To find the biaxial strain in the (110) plane that gives Ba2TiSnO6 (P4/mmm) an in-plane stress of -3.675 GPa (within 0.700 GPa), I ran VASP with r2SCAN at several settings. The calculations can only be done at -2, -1, +1 and +2 %, so those are the values to pick from.

At +1 %, the result was 3.157 GPa. The value is too high. From physics, more stretching needs more tensile stress. So the next run uses -2 %. The result is -7.389 GPa. A straight line through the last two runs reaches the target at about -0.9 %. The nearest available setting is -1 %. It gave -3.492 GPa. This lies within the tolerance of the target. The search took three runs.